Which pressure gives Al2SbP (R3m) the wanted lattice parameter c

For Al2SbP (R3m), the pressure giving a lattice parameter c of 20.29 Å within 0.01 Å is sought by calculation (PBE, GPAW). Settings that can be run are limited to 0, 0.5, 1 and 2 GPa.

Starting at 0 GPa, the result is 20.39 Å. So far the value is too high. The next run uses 0.5 GPa, chosen because pressure usually shortens the lattice parameters. It gives 20.34 Å. From a linear estimate through the last two points, the target lies at about 1.00 GPa. The nearest setting available is 1 GPa, which gives 20.29 Å. That meets the target 20.29 Å within tolerance. Search stopped after three runs.